Among 10 crystals of space group Pm, we looked for one with a maximum zone-centre phonon frequency without LO shift of 437 cm⁻¹, within 80 cm⁻¹. The maximum zone-centre phonon frequency without LO shift was calculated with rev-vdW-DF2 in VASP 6.6.1, candidate by candidate. The table below lists the known mean atomic mass of each candidate.

<table>
<tr><th>candidate</th><th>mean atomic mass (u)</th></tr>
<tr><td>Ge3SnTeSe3</td><td>87.64</td></tr>
<tr><td>Au2C2SN2O</td><td>61.75</td></tr>
<tr><td>Ge3SnTe2Se2</td><td>93.72</td></tr>
<tr><td>Ge4TeSe2S</td><td>76.02</td></tr>
<tr><td>Mg2CdSnO4</td><td>42.97</td></tr>
<tr><td>Cu2C2SN2O</td><td>28.40</td></tr>
<tr><td>ZrSnSe2S2</td><td>72.00</td></tr>
<tr><td>Ge4TeSe3</td><td>81.88</td></tr>
<tr><td>Li2C2SN2O</td><td>14.25</td></tr>
<tr><td>HfPtSe2S2</td><td>99.27</td></tr>
</table>

We relied on a trend seen in crystals of space group Pm. Where the mean atomic mass was higher, the maximum zone-centre phonon frequency without LO shift was mostly lower. The next candidate was picked on that basis. The first candidate was Ge4TeSe3. Its maximum zone-centre phonon frequency without LO shift came out as 208 cm⁻¹. The result was below the target. We chose ZrSnSe2S2, whose mean atomic mass was lower at 72.00 u. It gave 315 cm⁻¹. A straight line through the last two results put the target at a mean atomic mass of about 60.73 u. Of the crystals left, Au2C2SN2O came nearest, with 61.75 u. It gave 2224 cm⁻¹. The target window for mean atomic mass was set at 61.75 u to 72.00 u. It followed from the earlier results and the rule that guided the search. No candidate left untried had a mean atomic mass inside it. The nearest value was ZrSnSe2S2's, 315 cm⁻¹. The search ended there.